Which of 12 crystals of space group Amm2 has a band gap of 0.623 eV, within 0.100 eV? Candidates are calculated one after another with WC in GPAW 26.7.0. Relaxation of the crystal structures had been carried out with PBEsol in advance. For each candidate, the known mean atomic mass is given in the following table.

| candidate | mean atomic mass (u) |
|---|---|
| NaLi2S3 | 22.18 |
| Co3PtRu2Si3 | 73.14 |
| PtIr3Ru2Si3 | 117.57 |
| BaSrTi2O6 | 41.67 |
| Au3Pd3Sn2 | 143.45 |
| Ga2In3BN6 | 48.23 |
| Ta3NbO10 | 56.84 |
| V3Mn3Sn2 | 69.38 |
| KNaTa2O6 | 52.00 |
| KYHf2S6 | 67.73 |
| NbAlF8 | 27.19 |
| Ba2TiSnO6 | 53.72 |

Earlier results for crystals of space group Amm2 show that those with a higher mean atomic mass mostly have a smaller band gap. This is used to guide the choice of candidates.

The search starts with Au3Pd3Sn2, for which 0.000 eV is obtained. Since the value is too low, Co3PtRu2Si3 is calculated next for its lower mean atomic mass of 73.14 u. The result is 0.000 eV. The result is too low. Ta3NbO10, whose mean atomic mass is lower at 56.84 u, follows and gives 2.457 eV. From a straight line through the two latest results, a mean atomic mass of about 69.01 u is expected. Of the remaining crystals, V3Mn3Sn2 (69.38 u) is nearest, giving 0.000 eV. A straight line through the last two points meets the target at a mean atomic mass of about 66.20 u. The nearest remaining crystal is KYHf2S6 (67.73 u), which gives 0.610 eV. With five runs made in total, this crystal is identified as the one sought.